**Strain along [010] under uniaxial stress and the density of Si5Ge (C2/m): locating a target value**

We want the density of Si5Ge (C2/m) to be 3.013 g/cm³, within 0.004 g/cm³. The question is which strain along [010] under uniaxial stress gives this. Calculations with LDA in GPAW 26.7.0 answer it. The allowed settings are -4.5, -3, -1.5 and 0 %. We cannot run a calculation at any other setting.

Start with 0 %. The calculation returns 2.932 g/cm³.

We have a value that is too low. It is known that stretching a crystal usually lowers its density. This points to -3 % as the next setting. That run gives 2.987 g/cm³.

A straight line through the last two runs reaches the target at about -4.4 %. The nearest setting available is -4.5 %. It gives 3.014 g/cm³.

This meets the target of 3.013 g/cm³ within the tolerance. The search took three runs.